This record covers a search among 14 films that contain nitrogen for an ionisation energy of 2.9 eV within 0.1 eV. The ionisation energy of each candidate was calculated individually, using PBEsol in GPAW. The mean nearest-neighbour distance of each candidate was already known from earlier calculations and is listed below.

```
candidate,crystal structure,film,mean nearest-neighbour distance (Å)
ZnSiN2(11-20),R3m,4.6 Å,1.75
InN(110),zinc blende,8.8 Å,2.11
Ge2SiN4(010),P2_1/m,7.6 Å,1.75
NaNO2(100),Imm2,7.1 Å,1.54
MgSnN2(11-20),R3m,6.8 Å,2.00
BN(11-20),wurtzite,7.6 Å,1.49
ZnGeN2(010),Pna2_1,6.4 Å,1.85
In2AsN(110),–,"9 Å, N at the surface",2.29
Ca2BrN(11-20),R-3m,3.7 Å,2.38
Si2GeN4(010),P2_1/m,4.4 Å,1.71
Ca3AsN(001),Pnma,13.3 Å,2.46
AlNO4(100),P2_1,7.8 Å,1.41
Al3AsN2(11-20),P3m1,8.2 Å,1.97
YScInN3(010),Imm2,4.7 Å,2.23
```

The choice was guided by earlier results for films that contain nitrogen, among which a larger mean nearest-neighbour distance mostly went with a lower ionisation energy.

1. The first candidate was NaNO2(100), with an ionisation energy of 5.5 eV.
2. Since the value exceeded the target, InN(110) was chosen for its larger mean nearest-neighbour distance of 2.11 Å. The result was 5.3 eV.
3. To bring the value down, a larger mean nearest-neighbour distance was needed. Ca3AsN(001), at 2.46 Å, was calculated and returned 2.0 eV.
4. A straight-line estimate through the two latest results pointed to a mean nearest-neighbour distance near 2.36 Å. Among the candidates left, Ca2BrN(11-20) (2.38 Å) was closest. Its result was 2.9 eV.

This crystal satisfied the criterion, and the search was closed.